Goal: one of 10 films with (001) faces with a net spin moment per atom of 1.68 μB, within 0.05 μB. Candidates are calculated singly with PBE in CP2K.

Earlier calculations provide the mean nearest-neighbour distance for all candidates, as follows.

```
candidate,crystal structure,film,mean nearest-neighbour distance (Å)
SrFePbO4(001),–,"12 Å, Pb at the surface",2.10
MnSe(001),–,"10 Å, Mn at the surface",2.59
NbCrC2(001),–,"9 Å, Cr at the surface",2.09
Sr2FeO4(001),–,"12 Å, Sr at the surface",2.11
Mn2CdO3(001),–,"7 Å, Mn at the surface",2.27
CrO2(001),–,"7 Å, O at the surface",1.78
Co(001),fcc,3.5 Å,2.38
ScMn2Se3(001),–,"8 Å, Mn at the surface",2.64
SrCdFeO4(001),–,"12 Å, Cd at the surface",2.08
Cr5S4O6(001),–,"7 Å, S at the surface",1.89
```

In earlier results for films with (001) faces, the net spin moment per atom was mostly larger when the mean nearest-neighbour distance was larger. This guides the search.

My first run is for CrO2(001), and the result is 0.67 μB. Below the target. A crystal with a larger mean nearest-neighbour distance comes next, Sr2FeO4(001) with 2.11 Å, giving 0.49 μB. The result for Sr2FeO4(001) moved away from the target, against the rule of thumb, so the mean nearest-neighbour distance is not all that counts. I continue the search. Since the value is too low, I pick MnSe(001), whose mean nearest-neighbour distance is larger at 2.59 Å. Result: 2.33 μB. Linear estimate from the last two runs: a mean nearest-neighbour distance of about 2.42 Å. Of those left, Co(001) (2.38 Å) is nearest and gives 1.83 μB. A straight line through the last two results puts the target at a mean nearest-neighbour distance of about 2.32 Å. Of the candidates left, Mn2CdO3(001) comes nearest, with 2.27 Å, and it gives 1.67 μB. That matches the target of 1.68 μB within the tolerance, and I stop after five runs.